### Screening crystals of space group Immm that contain iron for a given net spin moment per atom outside the frozen 4f shells

This section looks for a crystal among 13 crystals of space group Immm that contain iron whose net spin moment per atom outside the frozen 4f shells is 0.856 μB, give or take 0.050 μB. Candidates are calculated one by one with PBE in VASP.

Each candidate's volume per atom has been calculated before, and the values are gathered here.

```
candidate     volume per atom (Å³)
Ho3Fe2Rh2Ge4                 18.33
TmGa6Fe6                     14.13
TmFeSn2                      21.94
HoMn4Al6Fe2                  14.35
NdV2Fe10                     13.15
HoGa6Fe6                     14.20
Dy6AlFe2                     24.80
PrIn6Fe6                     17.84
TmAl6Fe2Co4                  13.64
DyCr4Ga6Fe2                  14.66
ErFe10Si2                    12.52
Er3Fe4Ge4                    16.98
Pr2TbFe3Ru8                  17.34
```

For crystals of space group Immm that contain iron, a larger volume per atom has mostly gone along with a smaller net spin moment per atom outside the frozen 4f shells in earlier results. That trend guides which candidate to try.

1. The search opens with NdV2Fe10, and its net spin moment per atom outside the frozen 4f shells is 1.290 μB.
2. That is too high, so we turn to a crystal with a larger volume per atom: Er3Fe4Ge4, whose volume per atom is 16.98 Å³. It gives 0.000 μB.
3. A straight line through the last two results puts the target at a volume per atom of about 14.44 Å³. Of the remaining candidates, HoMn4Al6Fe2 (14.35 Å³) comes closest, and it gives 0.737 μB.
4. The last two results, joined by a straight line, suggest a volume per atom of about 13.93 Å³. The closest remaining match is TmGa6Fe6, with 14.13 Å³, giving 0.837 μB.

That makes it the crystal the search was after, and it ends after four runs.